Tuning the volume per atom of TiTaGe2 (Pmm2) by biaxial strain in the (100) plane

The question addressed here is at which biaxial strain in the (100) plane the volume per atom of TiTaGe2 (Pmm2) comes to 16.64 Å³ within 0.02 Å³. Calculations with MACE-MPA-0 in MACE 0.3.16 provide the answer. Calculations are available only at the settings -2, -1, 0, +1 and +2 %.

Starting at 0 %, the calculation returns 16.38 Å³. It is known that stretching a crystal usually gives it more volume. As the result so far is too low, the search moves to +2 %, where the value is 16.64 Å³. With the result inside the tolerance, the search is complete after two runs.